Matching a specified band gap among crystals of space group Cm

Using VASP and evGW@r2SCAN, the band gap is calculated for candidates from a set of 10 crystals of space group Cm, one at a time, until a value within 0.10 eV of 2.00 eV is found. Structural relaxation was performed separately, with HSE06.

For guidance, the previously known mean atomic mass of each candidate is listed.

| candidate | mean atomic mass (u) |
|---|---|
| Mg4Te3S | 64 |
| Mg2TeS | 52 |
| AlCdAgTe3 | 105 |
| Mg4TeS3 | 40 |
| LaY2Sc3O9 | 40 |
| Cd4Te2SeS | 102 |
| Cd4SeS3 | 78 |
| LaY2Al3O9 | 36 |
| Cd4TeSeS2 | 90 |
| Ta3NbO10 | 57 |

Selection rule, valid for crystals of space group Cm: a higher mean atomic mass mostly indicates a smaller band gap, according to earlier results.

1. For AlCdAgTe3, the first crystal calculated, the band gap comes out as 1.61 eV.
2. To raise the result, Cd4Te2SeS is chosen, whose mean atomic mass is lower (102 u). Its value is 1.44 eV.
3. The result for Cd4Te2SeS moved away from the target, contrary to the rule of thumb. Mean atomic mass therefore does not determine the outcome alone. The search continues. Since the value falls short of the target, the search moves to a lower mean atomic mass. Cd4TeSeS2, at 90 u, gives 1.56 eV.
4. Since the value falls short of the target, the search moves to a lower mean atomic mass. Cd4SeS3, at 78 u, gives 2.07 eV.

This is the crystal that was looked for. No further candidates are examined.